At which biaxial strain in the (0001) plane does the density of GaSe (R3m) come to 4.98 g/cm³, within 0.01 g/cm³? The following runs with PBE+D3(BJ) in GPAW 26.7.0 settle this. The workflow can run calculations only at -0.75, 0, +0.75 and +1.5 %.

The first run, at +1.5 %, gives 4.93 g/cm³. So far the result is too low, and stretching a crystal usually lowers its density. The search therefore moves to +0.75 %, on the side that corrects this, and obtains 4.98 g/cm³. The result is within the tolerance, which ends the search.